A screen of crystals with the cubic perovskite structure that contain fluorine by elastic constant C12

This page records a search among 11 crystals with the cubic perovskite structure that contain fluorine for an elastic constant C12 of 25.5 GPa (tolerance 0.9 GPa). Each candidate was calculated individually with SevenNet-0 as implemented in SevenNet.

The following table lists the volume per atom of each candidate, taken from earlier calculations.

| candidate | volume per atom (Å³) |
|---|---|
| BaCuF3 | 15.442 |
| RbHgF3 | 19.878 |
| KPdF3 | 16.044 |
| LiCdF3 | 17.201 |
| CsTlF3 | 22.071 |
| RbZnF3 | 14.702 |
| KMgF3 | 13.330 |
| KCdF3 | 17.921 |
| RbMgF3 | 14.085 |
| RbCdF3 | 18.319 |
| CsCdF3 | 19.063 |

Within crystals with the cubic perovskite structure that contain fluorine, the volume per atom and the elastic constant C12 have mostly moved in opposite directions in earlier results, those with a larger volume per atom having a lower elastic constant C12. The next candidate is chosen accordingly.

The value obtained for RbCdF3, the starting candidate, is 31.6 GPa. As the result exceeds the target, the search moves to a larger volume per atom. The next candidate, RbHgF3 (19.878 Å³), yields 29.0 GPa. Linear estimate from the last two points: target at a volume per atom of about 21.977 Å³. Closest remaining candidate: CsTlF3, at 22.071 Å³. Result: 24.0 GPa. No untried candidate has a volume per atom in the range from 19.878 Å³ to 22.071 Å³, which is where the results so far and the guiding rule place the wanted crystal. The search therefore stops here. The nearest value obtained was 24.0 GPa, for CsTlF3.